### Matching a required maximum zone-centre phonon frequency without LO shift within crystals of space group Pm

Out of 9 crystals of space group Pm, I want one whose maximum zone-centre phonon frequency without LO shift comes to 869.55 cm⁻¹ within 20.00 cm⁻¹. The calculations use PBEsol in VASP, and I do them for one candidate at a time.

Earlier calculations give the volume per atom for each candidate, as follows.

\begin{tabular}{lr}
\hline
candidate & volume per atom (Å³) \\
\hline
GeSnSe2 & 24.78 \\
Ga4Sb2AsP & 24.69 \\
GeSnTe2 & 28.74 \\
Cd4TeSe2S & 28.71 \\
NbZn2BiN4 & 13.11 \\
Al2In2SbP3 & 24.86 \\
YSc2AlN4 & 13.40 \\
GeSnS2 & 21.23 \\
Mg4ZnCdAs4 & 20.60 \\
\hline
\end{tabular}

Earlier results for crystals of space group Pm show that those with a larger volume per atom mostly have a lower maximum zone-centre phonon frequency without LO shift. This relation guides the choice among the candidates. The first calculation, for GeSnTe2, gives a maximum zone-centre phonon frequency without LO shift of 122.82 cm⁻¹. That is too low, so the next candidate should have a smaller volume per atom. I chose NbZn2BiN4, whose volume per atom is 13.11 Å³. It gives 867.28 cm⁻¹. That matches the target of 869.55 cm⁻¹, and the search ends after two runs.